At which pressure does the band gap of LaAsO4 (I4_1/amd) reach 6.222 eV, within 0.020 eV? Calculations with HSE06+D3(BJ)-ATM in the unnamed code answer this. LDA provides the relaxed crystal structures that these calculations start from. Only the settings 0, 4, 8, 12 and 16 GPa are available for a run, and the search stays within them.

Starting at 0 GPa, we find 5.991 eV. The search starts at the end of the available range, but the value there is too low. As a result, every remaining candidate lies on one side, and 8 GPa comes next. It yields 6.234 eV. This lies within the tolerance, so the search stops after two runs. Between the runs, the value would equal 6.222 eV exactly at about 7.60 GPa.